## The density of Sc3Al2InN6 (P4mm) as a function of biaxial strain in the (001) plane

At which biaxial strain in the (001) plane does the density of Sc3Al2InN6 (P4mm) come to 4.95 g/cm³, within 0.01 g/cm³? We answer this with PBE calculations in VASP. Runs are available at -0.8, 0, +0.8 and +1.6 % and at no other setting.

We start at 0 % and obtain 4.90 g/cm³. The value so far is too low. Since stretching a crystal usually lowers its density, the search moves to -0.8 %, which gives 4.95 g/cm³. The value is close enough to the target, so the search concludes after two runs.